## Which of the crystals of space group Amm2 has the wanted mean nearest-neighbour distance

This entry searches 9 crystals of space group Amm2 for one whose mean nearest-neighbour distance is 2.494 Å to within 0.030 Å. Candidates are calculated one after another with PBEsol, using Quantum ESPRESSO.

For each candidate, the table gives the mean atomic mass, which is known in advance.

| candidate | mean atomic mass (u) |
|---|---|
| KYCu2O4 | 39.89 |
| Hg4Te2SeS | 146.07 |
| ZrTi2NbSi8 | 42.05 |
| Fe2Co2NiPt | 80.55 |
| In4SbAs2P | 95.23 |
| Si4Ge3C | 42.78 |
| CsBC7 | 25.31 |
| AlGa3P4 | 45.01 |
| Zr3TiO8 | 37.46 |

Earlier results for crystals of space group Amm2 point to a tendency for the mean nearest-neighbour distance to be larger when the mean atomic mass is higher, and the search makes use of this.

The search opens with CsBC7, for which the result is 1.637 Å. That is too low, so a crystal with a higher mean atomic mass is chosen next: Hg4Te2SeS, whose mean atomic mass is 146.07 u. It gives 2.650 Å. As the result is too high, the search moves to a lower mean atomic mass and takes In4SbAs2P (95.23 u), which comes out at 2.615 Å. That is too high, so a crystal with a lower mean atomic mass is chosen next: Fe2Co2NiPt, whose mean atomic mass is 80.55 u. It gives 2.500 Å. The value is close enough to the target of 2.494 Å, so the search ends with this crystal.